## Setting the band gap of GaAs (zinc blende) by varying the pressure

The question is which pressure gives GaAs (zinc blende) a band gap of 1.07 eV, with a tolerance of 0.03 eV. PBE calculations in Elk settle it. The structures used here had earlier been relaxed with PBEsol. The choice is limited to 0, 2, 4 and 6 GPa, since calculations are possible at these settings and at no others.

At 0 GPa, the first calculation gives 0.49 eV.

The search began at the limit of the available settings, and the result there was too low. With only one direction left open, the next run took 2 GPa and returned 0.69 eV.

Drawing a straight line through the last two results puts the target near 5.8 GPa. The run at 6 GPa, the nearest setting, gives 1.05 eV.

This is within the tolerance. The search is complete after three runs.

Each run mentioned above appears in the table below, listed in the order it was made.

```
pressure (GPa)  band gap (eV)
0                        0.49
2                        0.69
6                        1.05
```